Picking out one of the crystals of space group Fddd by its formation energy

The question is which of 9 crystals of space group Fddd has a formation energy of −0.60 eV/atom, within 0.06 eV/atom. The formation energy is calculated for one candidate at a time with PBEsol in GPAW 26.7.0. The candidates and their volumes per atom, as obtained in earlier calculations, are as follows:

```
candidate,volume per atom (Å³)
TiGe2,15.51
HfSi2,15.81
ZrSi2,16.20
Na2Pd3Se4,21.94
Cs2NaTaS4,34.58
Mg2Nb,21.22
Cd2Co,16.98
K2VAgSe4,27.51
Cs2LiVS4,29.85
```

Earlier results for crystals of space group Fddd show that those with a larger volume per atom mostly have a lower formation energy, which helps guide the choice of the next candidate.

1. First up is Cs2NaTaS4, with a result of −1.24 eV/atom.
2. Being too low, this calls for a candidate with a volume per atom that is smaller. K2VAgSe4, at 27.51 Å³, gives −0.82 eV/atom.
3. Following a linear estimate based on the last two results, a volume per atom near 23.81 Å³ should hit the target. Among the candidates left, Na2Pd3Se4 (21.94 Å³) is nearest and gives −0.57 eV/atom.

This is the crystal we were looking for, so the search stops here.